### Searching crystals of four elements for a wanted maximum zone-centre phonon frequency without LO shift

Question: which of these 9 crystals of four elements reaches a maximum zone-centre phonon frequency without LO shift of 605.18 cm⁻¹, within 20.00 cm⁻¹? We answer it with PBEsol in VASP 6.6.1, one candidate per run. Earlier calculations provide one more number per candidate, the mean nearest-neighbour distance. See the table.

| candidate | mean nearest-neighbour distance (Å) |
|---|---|
| Sr2SiGeO6 (Fm-3m) | 1.9913 |
| Ba2NaBrO6 (Fm-3m) | 2.0682 |
| HfZnAl2N4 (Pm) | 1.9200 |
| MgTiIn2S6 (R3) | 2.4554 |
| Mg2ZnHgSe4 (P4mm) | 2.6277 |
| Sr2TaAlO6 (Fm-3m) | 2.0842 |
| Tl2SnAs2S6 (P-3) | 2.4526 |
| SrTiGaIr (F-43m) | 2.8375 |
| Al4As2PN (Cm) | 2.1656 |

This rule holds for crystals of four elements in earlier results: if the mean nearest-neighbour distance is larger, the maximum zone-centre phonon frequency without LO shift is mostly lower. It guides the search. Candidate 1 is Sr2TaAlO6. We get a maximum zone-centre phonon frequency without LO shift of 858.64 cm⁻¹. The result is too high. Next comes a crystal with a larger mean nearest-neighbour distance. We take Tl2SnAs2S6 (2.4526 Å) and get 384.40 cm⁻¹. The result is too low. Next comes a crystal with a smaller mean nearest-neighbour distance. We take Al4As2PN (2.1656 Å) and get 593.79 cm⁻¹. This matches the target of 605.18 cm⁻¹. The search ends here.